Finding the right transverse speed of sound among crystals of space group P-42m

To find which of 10 crystals of space group P-42m has a transverse speed of sound of 2.283 km/s within 0.060 km/s, we run MACE-MPA-0 calculations in MACE, one candidate at a time. The table below summarizes what earlier calculations give for the mean nearest-neighbour distance of each candidate.

```json
[
  {"candidate": "CaCdHg6S8", "mean nearest-neighbour distance (Å)": 2.602},
  {"candidate": "Ca2ZnCdO4", "mean nearest-neighbour distance (Å)": 2.125},
  {"candidate": "AlGaIn2As4", "mean nearest-neighbour distance (Å)": 2.545},
  {"candidate": "AlGaB2N4", "mean nearest-neighbour distance (Å)": 1.707},
  {"candidate": "AlGaIn2P4", "mean nearest-neighbour distance (Å)": 2.449},
  {"candidate": "AlGaIn2Sb4", "mean nearest-neighbour distance (Å)": 2.736},
  {"candidate": "Si6SnC", "mean nearest-neighbour distance (Å)": 2.151},
  {"candidate": "AlGaIn2N4", "mean nearest-neighbour distance (Å)": 1.990},
  {"candidate": "AlGaB2As4", "mean nearest-neighbour distance (Å)": 2.236},
  {"candidate": "Si6GeSn", "mean nearest-neighbour distance (Å)": 2.423}
]
```

The choice is guided by earlier results for crystals of space group P-42m: those whose mean nearest-neighbour distance is larger mostly have a transverse speed of sound that is lower.

1. The search opens with AlGaB2N4, and its transverse speed of sound is 5.622 km/s.
2. With the result above the target, we try AlGaIn2As4, whose mean nearest-neighbour distance of 2.545 Å is larger. Its result is 2.278 km/s.

The result of 2.278 km/s for AlGaIn2As4 is close enough to 2.283 km/s, so we stop here after two runs.